I want to find which of 12 crystals that contain oxygen has a volume per atom of 23.494 Å³, within 0.400 Å³. I calculate the volume per atom one candidate at a time with r2SCAN in VASP. For each candidate the table gives the known mean atomic mass.

\begin{tabular}{lrr}
\hline
candidate & structure & mean atomic mass (u) \\
\hline
ZrSiGe2O6 & Pmm2 & 36.06 \\
K2GePbO4 & C2 & 52.75 \\
Ga2CdSnO6 & P-6m2 & 46.66 \\
LiRhO2 & R-3m & 35.46 \\
Si2GeO6 & Cm & 24.98 \\
ZnGa2In2CuO8 & Pm & 44.71 \\
BaSeO4 & F-43m & 46.72 \\
Mg2In2CdSiO8 & Cm & 39.05 \\
SiGeSn2O8 & I-4m2 & 38.84 \\
LaAgSeO & P3m1 & 85.44 \\
CdO & R3m & 64.20 \\
Ca2FeClO3 & P4/nmm & 31.35 \\
\hline
\end{tabular}

I rely on a trend seen in earlier results for crystals that contain oxygen: those with a higher mean atomic mass mostly have a larger volume per atom. The first candidate is SiGeSn2O8, and its volume per atom comes out as 11.037 Å³. The result is too low. Next is LaAgSeO, whose mean atomic mass is higher at 85.44 u, and it gives 23.565 Å³. I stopped here, since this crystal fits the target of 23.494 Å³.